The volume per atom of Y3TaO7 (C222_1) as a function of biaxial strain in the (001) plane

Calculations with PBEsol in VASP 6.6.1 are used to find the biaxial strain in the (001) plane at which the volume per atom of Y3TaO7 (C222_1) comes to 12.608 Å³, to within 0.050 Å³. Calculations are available only at -3, -1.5, 0, +1.5 and +3 %.

Initially, a run is made at 0 %. It returns 13.102 Å³. The value obtained so far is too high. Since stretching a crystal usually gives it more volume, the next setting is −3 %, which gives 12.611 Å³. The result meets the target of 12.608 Å³ within the tolerance, so the search stops after two runs.